## Finding a crystal with a chosen defect formation energy among point defects in crystals that contain silver

Here we ask which of 11 point defects in crystals that contain silver comes within 0.30 eV of a defect formation energy of 7.40 eV. Calculations with PBEsol in Quantum ESPRESSO 7.5 are run for one candidate after another. The table below gives the outward shift of the neighbours for each candidate, taken from earlier calculations.

| candidate | crystal structure | defect | mean outward shift of neighbours (Å) |
|---|---|---|---|
| Na4Ag4Te2SeS | I4mm | Na vacancy (next to 4 Ag, 1 Se and 4 Te), cell of 23 atoms | 0.0 |
| InAgSe2 | P-4m2 | Ag-on-In antisite, cell of 32 atoms | 0.0 |
| Ag2F | CdI2 type | Ag vacancy, cell of 26 atoms | 0.0 |
| MgCdAg2 | Heusler | Mg-on-Cd antisite, cell of 32 atoms | 0.0 |
| AgAuO | Cmme | Ag vacancy, cell of 23 atoms | -0.4 |
| Ag3Au | P-6m2 | Au vacancy, cell of 35 atoms | 0.0 |
| FeAgO2 | R-3m | Fe vacancy, cell of 27 atoms | 0.2 |
| MgAg | R-3m | Ag vacancy, cell of 31 atoms | 0.0 |
| Ag | fcc | Ag vacancy, cell of 26 atoms | 0.0 |
| Ag3PO4 | P-43n | P vacancy, cell of 31 atoms | 0.4 |
| CdAg | CsCl type | Ag vacancy, cell of 31 atoms | -0.1 |

Earlier results show that, for point defects in crystals that contain silver, the defect formation energy is mostly higher where the outward shift of the neighbours is larger. This is the rule we use to pick candidates.

Starting with the Na vacancy in Na4Ag4Te2SeS, we find a defect formation energy of 1.80 eV. Too low. The next candidate should have a larger outward shift of the neighbours, so we pick the P vacancy in Ag3PO4, with 0.4 Å, and get 11.77 eV. A linear estimate from the last two results suggests an outward shift of the neighbours of roughly 0.2 Å. The Fe vacancy in FeAgO2, with 0.2 Å, is the nearest candidate left, and its result is 1.82 eV. So the search ends without a match. Going by the results so far and the rule that guided the search, the crystal we want should have an outward shift of the neighbours between 0.2 Å and 0.4 Å, but none of the untried candidates falls in that range. The closest result was that of the P vacancy in Ag3PO4, at 11.77 eV.